Our goal is a crystal with a formation energy of 0.42 eV/atom, allowing 0.06 eV/atom either way. There are 12 crystals that contain ruthenium to choose from, and each calculation, done with PBEsol in VASP, covers one of them. For every candidate the mean atomic mass is already known. Here it is:

| candidate | structure | mean atomic mass (u) |
|---|---|---|
| Sr3ZrRuSnO9 | P3m1 | 47.9 |
| RuMo | P4/mmm | 98.5 |
| Nb2RuWN3 | Imm2 | 73.2 |
| Ti2FeRu | P4/mmm | 63.2 |
| PtRu2 | Immm | 132.4 |
| PdRuSi | P-62m | 78.5 |
| NiRu | P4/mmm | 79.9 |
| Ni2PtRu3 | Pmma | 102.6 |
| TiTaAlRu | Pmmm | 89.2 |
| KRuSn2O6 | P4/mmm | 47.4 |
| AgIrRu2 | Pmm2 | 125.6 |
| Cd6PtRuC2 | P4/mmm | 99.5 |

For crystals that contain ruthenium, earlier results show the mean atomic mass and the formation energy mostly rising together, so a higher mean atomic mass suggests a higher formation energy. That guides our choice. Our first calculation is for NiRu, and it gives a formation energy of 0.16 eV/atom. Being below the target, the result points to a higher mean atomic mass. For TiTaAlRu (mean atomic mass 89.2 u), the calculation gave -0.36 eV/atom. This time the rule of thumb failed: TiTaAlRu took us further from the target. The mean atomic mass alone does not decide the outcome. Since the result is too low, Ni2PtRu3 comes next. Its mean atomic mass of 102.6 u is higher. The calculation gives 0.16 eV/atom. Since the result is too low, AgIrRu2 comes next. Its mean atomic mass of 125.6 u is higher. The calculation gives 0.41 eV/atom. The result is close enough, so the search can stop here with this crystal.